Calculations with WC in GPAW were used to find the biaxial strain in the (001) plane at which the minimum direct gap of HfNiGe (half-Heusler) came to 1.00 eV, to within 0.01 eV. Runs were available for -3.6, -2.4, -1.2 and 0 %, and only for these.

The first run, at 0 %, gave 1.22 eV.

Next came -1.2 %, which gave 1.15 eV. It was chosen because the first run, made at an extreme setting, had given a value that was too high, leaving settings on one side only.

A straight line through the last two runs reached the target at about -3.8 %. The nearest available setting was -3.6 %, which gave 0.99 eV.

The search ended here, since the result was within the tolerance.